Our aim was to locate the biaxial strain in the (0001) plane at which Sn4SeS7 (P3m1) has a minimum direct gap of 0.719 eV, allowing a deviation of 0.020 eV, and we did this through a series of LDA calculations in GPAW. The structures used here were relaxed beforehand with PBE+D3(BJ). The calculations could only be carried out at -1.2, 0, +1.2 and +2.4 %, so the answer has to be read from these settings.

Our starting point was 0 %, where the calculation gave 0.995 eV. Since the value was above the target and one run alone gave no indication of direction, we tried +2.4 % next and obtained 0.721 eV. This lies within the tolerance, so the search ended here after two runs.